**CdTe (zinc blende) and volume per atom: a step-by-step search for a wanted pressure**

Here we search for the volume per atom that brings the pressure of CdTe (zinc blende) to 6.9 GPa, to within 0.3 GPa. Each trial is a calculation with HF in the unnamed plane-wave code. Only 31.605, 33.58, 34.239 and 34.897 Å³ are available as settings for the runs, and any answer must be chosen from among them.

A first run at 34.239 Å³ gives us 5.6 GPa.

Since the result so far is too low and since a smaller volume means a higher pressure, the sensible next step is 33.58 Å³. Running it gives 6.9 GPa.

That result is close enough to the target, 6.9 GPa, and the search ends after two runs.